The task is to find the strain along [001] under uniaxial stress at which Cs2LiGaH4F2 (C2/m) has a transverse strain of −0.09 %, to within 0.02 %. The calculations use PBEsol in the unnamed plane-wave code. For this question, results exist at -2, -1, +1 and +2 % only.

The search starts at +2 %, and the value there is −0.15 %. The value so far is too low. Since a crystal that is stretched in one direction usually shrinks across it, the next setting to try is −1 %, which gives 0.09 %. From the last two runs, a linear estimate places the target at roughly +1.3 %. The next run is at +1 %, the closest available setting, and yields −0.08 %. The value is within the tolerance, which completes the search after three runs.